Question: at which biaxial strain in the (010) plane does the in-plane stress of Zr4Cu4HgGe (Cmmm) reach -1.21 GPa, within 0.20 GPa? The answer is obtained from SevenNet-0 calculations in SevenNet. Calculations are available only at -1, -0.5, +0.5 and +1 %.

The search begins at +0.5 % with a result of 0.73 GPa. It is known that more stretching needs more tensile stress. As the value so far is too high, the search continued with -1 %. The result was -1.55 GPa. The target is bracketed by the runs at -1 % and +0.5 %. A run at -0.5 %, in between, yields -0.76 GPa. Neither -1 % nor -0.5 % gives a result within the tolerance, although the target -1.21 GPa lies between their results and no setting lies between them. The better of the two is -1 %, at -1.55 GPa. The linear estimate for the target is about -0.78 %.